Which of 12 crystals of four elements has a mean nearest-neighbour distance of 2.4682 Å, within 0.0300 Å? We calculate the mean nearest-neighbour distance candidate by candidate with r2SCAN in the unnamed plane-wave code. We start from the mean atomic mass, which is known for all candidates:

| candidate | structure | mean atomic mass (u) |
|---|---|---|
| NiCuAg2Sn4 | C2/m | 101.60 |
| CsKNb2O6 | R3m | 45.38 |
| Y2AlGaO6 | R3 | 37.05 |
| CaAlGaSe4 | I-4 | 64.67 |
| Ga2TlCuTe4 | I-42m | 114.72 |
| Al8Co3Ni4Rh | P4/mmm | 45.65 |
| ScNb2VB4 | Amm2 | 40.62 |
| Mg2ZrTiO6 | I4mm | 28.37 |
| Sr2ZrPbO6 | Fm-3m | 56.97 |
| Ga2InAsN2 | P3m1 | 59.53 |
| InAu4Sn2Sb | I4/mmm | 157.73 |
| La3LuAl4O12 | Im-3m | 44.58 |

Among crystals of four elements, a higher mean atomic mass mostly goes with a larger mean nearest-neighbour distance, according to earlier results. We use this to pick the next candidate.

The first candidate is Mg2ZrTiO6, and its mean nearest-neighbour distance comes out as 1.9154 Å.

Since the result is too low, we go to a higher mean atomic mass: NiCuAg2Sn4, at 101.60 u, gives 2.6264 Å.

To lower the result, we pick CaAlGaSe4, whose mean atomic mass is lower at 64.67 u. The calculation gives 2.4688 Å.

That is within the tolerance, so the search has found its crystal.